For WMoS4 (single layer), the band gap depends on the strain along the line at right angles to a shortest lattice vector under uniaxial stress. The aim is to find the setting that gives 1.55 eV within a tolerance of 0.01 eV, and revPBE+SOC calculations in GPAW 26.7.0 are used for this. Prior to these calculations, each crystal structure was relaxed with PBE. The settings at which a calculation may be performed are restricted to -1.5, -0.75, 0, +0.75 and +1.5 %.

First, the calculation is carried out at +0.75 %. The result is 1.49 eV. This is too low, and from a single run the direction of the next step cannot be known. A second run is therefore made at 0 %, giving 1.52 eV.

If the last two points are joined by a straight line, the target is met at roughly −0.75 %. At −0.75 %, the nearest setting that can be used, the result is 1.55 eV. Since this lies within the tolerance, no further run is needed.